The question is which of 11 crystals that contain arsenic has a band gap of 1.193 eV, within 0.050 eV. The band gap is calculated for one candidate at a time with MS2 in VASP 6.6.1. The crystal structures had been relaxed with PBE beforehand.

The table below gives the known mean atomic mass of every candidate.

```
candidate    structure  mean atomic mass (u)
KNaGeAs2          Ima2                  56.9
AlGa2As3          P3m1                  65.2
Al4As3P           Pmm2                  45.5
In6As5P             Cm                  91.2
SrMnFeAsO6          R3                  36.9
ZnSnAs2           P3m1                  83.5
Na2Mn2AsP         P4mm                  43.6
In3AsP2           C222                  80.2
Ga2In2SbAs3         Pm                  89.5
NiHgAsBr          P3m1                 103.5
Al4SbAs3          Pmm2                  56.8
```

Among crystals that contain arsenic, earlier results indicate that a higher mean atomic mass mostly goes with a smaller band gap. The search uses this as a guide.

The first candidate is Ga2In2SbAs3, with a calculated band gap of 0.000 eV.

Because the result lies below the target, the choice falls on a crystal with a lower mean atomic mass, namely Al4As3P (45.5 u). The calculated value is 1.701 eV.

A straight line through the last two results puts the target at a mean atomic mass of about 58.6 u. Of the remaining candidates, KNaGeAs2 comes closest (56.9 u), and it gives 1.007 eV.

From the last two results, a straight line gives a mean atomic mass of about 53.8 u as the estimate for the target. The candidate closest to it among those remaining is Al4SbAs3 (56.8 u), for which the calculation gives 1.226 eV.

This satisfies the tolerance, so the crystal is the one sought. The search required four runs in total.